This search looks among 9 crystals that contain bromine for one whose density equals 4.09 g/cm³, within 0.06 g/cm³. Candidates are calculated one after the other with LDA in CP2K.

The following table gives the mean atomic mass of every candidate, which is known in advance.

```
candidate           structure  mean atomic mass (u)
Ga2PBr                    R3m                 62.58
Cd2AsBr                  P3m1                 94.91
Rb2AgBiBr6             P4/mmm                 96.72
In3Br2Cl                P-6m2                 89.95
CsPbBr3      cubic perovskite                115.96
InBr                     Cmcm                 97.36
Hg2BiBr                   R3m                172.52
CsRbAgBiBr6              P4mm                101.47
Rb2Ca2BrCl5              Cmmm                 50.82
```

For crystals that contain bromine, earlier results indicate that the density is mostly higher where the mean atomic mass is higher. The search uses this to decide which candidate to try. The first calculation is for InBr. Its density comes out as 5.56 g/cm³. The result is above the target. The search therefore moves to a crystal with a lower mean atomic mass, Ga2PBr (62.58 u), which gives 4.18 g/cm³. From the last two points, a straight line predicts a mean atomic mass of roughly 60.31 u. The nearest remaining crystal is Rb2Ca2BrCl5, with 50.82 u. It yields 2.85 g/cm³. At this point the workflow stops. The rule used to choose candidates, together with the results gathered, places the wanted mean atomic mass between 50.82 u and 62.58 u. None of the candidates not yet computed has a value in that interval, so no further run is started. The nearest result was that of Ga2PBr, 4.18 g/cm³.